Calculations with the unnamed code at the PBEsol level were used to find the pressure for which the lattice parameter c of NiPdGe2 (P2_1/m) lies within 0.01 Å of 5.84 Å. I could run the calculations only at the following settings: 0, 3, 6 and 12 GPa.

At 3 GPa, the first calculation yielded 5.95 Å. The last result was too high, and because pressure usually shortens the lattice parameters, the following run used 12 GPa. It returned 5.84 Å. This falls within the tolerance, and the search was complete.